Out of 12 crystals of space group Fmmm, which one has a mean nearest-neighbour distance of 2.429 Å (within 0.020 Å)? To find out, we calculated the mean nearest-neighbour distance for the candidates one after the other, using PBE in the unnamed code.

To guide the search, the table shows the known mean atomic mass of each candidate.

| candidate | mean atomic mass (u) |
|---|---|
| Fe2PdPt5 | 149.19 |
| W5Mo2 | 158.73 |
| CoNi3Au2Sn2 | 108.30 |
| FeCo7Ni8 | 58.62 |
| Rb2As3 | 79.14 |
| Ta2W3 | 182.68 |
| SrLi2PbN2 | 56.12 |
| Fe5Co2 | 56.73 |
| Mn | 54.94 |
| ZrNb2 | 92.35 |
| MnFe4Co6Ni5 | 57.84 |
| Co | 58.93 |

Earlier results for crystals of space group Fmmm show that those with a higher mean atomic mass mostly have a larger mean nearest-neighbour distance. We used this to guide which candidate to try.

1. We started with Fe2PdPt5, which gives 2.717 Å.
2. The result is too high. ZrNb2, with a mean atomic mass of 92.35 u, is a candidate with a lower mean atomic mass, and it gives 2.808 Å.
3. With ZrNb2 the value moved the wrong way, even though the rule of thumb said otherwise. The mean atomic mass alone does not settle it, so we went on. A crystal with a lower mean atomic mass was needed after this high value, and Mn, at 54.94 u, was calculated, giving 2.427 Å.

So this is the crystal we were looking for.